Among 10 crystals that contain tantalum, one with a density of states near the Fermi level of 0.49 states/eV per atom, within 0.04 states/eV per atom, is sought. The density of states near the Fermi level is calculated for one candidate at a time at the PBE level with SIESTA.

For each candidate, the volume per atom obtained in earlier calculations is summarised in the table below.

| candidate | volume per atom (Å³) |
|---|---|
| TaAu7 (Im-3m) | 17.86 |
| TaNb3N4 (P-6m2) | 10.80 |
| SrCaTa2O6 (Imm2) | 13.05 |
| ZrTaN2 (P-6m2) | 11.44 |
| TiTaRe2 (P4mm) | 15.89 |
| Ta2Si3C5 (R3m) | 12.12 |
| TaAl2 (Cmmm) | 16.20 |
| TiTa2NbC4 (Cm) | 11.01 |
| Hf2TiTaSi4 (Pmmm) | 16.54 |
| Ta3Nb3Si2 (R32) | 16.84 |

For crystals that contain tantalum, it is known from earlier results that the density of states near the Fermi level is mostly higher where the volume per atom is larger. This relation is applied when candidates are chosen.

1. For TiTa2NbC4, chosen as the starting candidate, the density of states near the Fermi level is found to be 0.32 states/eV per atom.
2. The result lies below the target, and the next candidate is therefore Ta2Si3C5, whose volume per atom is larger at 12.12 Å³. A value of 0.27 states/eV per atom is obtained.
3. Contrary to expectation, the result for Ta2Si3C5 departs further from the target. The volume per atom thus provides only a partial guide, and the search goes on. A larger volume per atom is sought next because the value is too low, and TiTaRe2, with a volume per atom of 15.89 Å³, gives 0.51 states/eV per atom.

This crystal is therefore the one sought, and the search was ended after three runs.